For Nb3Al (Pm-3n), the biaxial strain in the (110) plane giving a strain normal to the plane of -1.7 %, within 0.2 %, is located through PBEsol calculations in GPAW 26.7.0. Permitted settings for the runs are -1, -0.5, +0.5 and +1 %. Intermediate values are not available.

At -1 %, the result is 1.5 %. A crystal that is stretched in a plane usually gets thinner across it. As the value is too high, +0.5 % is the next setting to try. It gives -1.0 %. A linear estimate from the last two runs puts the target at about +0.92 %. The run at +1 %, the closest setting, gives -1.6 %. That meets the target within the tolerance. The search stops here after three runs.